The task is to identify, among 9 crystals that contain mercury, one with a band gap of 3.143 eV within 0.090 eV. Calculations with LDA in SIESTA 5.4.2 are carried out for one candidate at a time. The geometries were not relaxed in the present calculations. They had been relaxed earlier with r2SCAN+D3(BJ). The known values of mean atomic mass for the candidates are collected in the table below.

| candidate | mean atomic mass (u) |
|---|---|
| Hg4Se3S (Pm) | 133.92 |
| Hg3SO6 (P3_121) | 72.98 |
| HgPbTe2 (R3m) | 165.75 |
| Hg4Se3S (P-1) | 133.92 |
| Hg2MoO4 (P2_1/c) | 80.16 |
| Hg3Bi2S2Cl8 (C2/m) | 91.16 |
| HgH3CSO3 (C2/c) | 32.85 |
| Hg4Se3S (Cm) | 133.92 |
| Hg4Se3S (Cc) | 133.92 |

Among crystals that contain mercury, earlier results indicate that a higher mean atomic mass mostly goes with a smaller band gap. The selection of candidates is guided accordingly.

The first candidate is HgPbTe2, whose band gap comes out as 0.406 eV.

Because the result is too low, a candidate with a lower mean atomic mass followed, namely HgH3CSO3 with 32.85 u. The calculated value is 3.159 eV.

This crystal is therefore the one sought, and the search is concluded after two runs.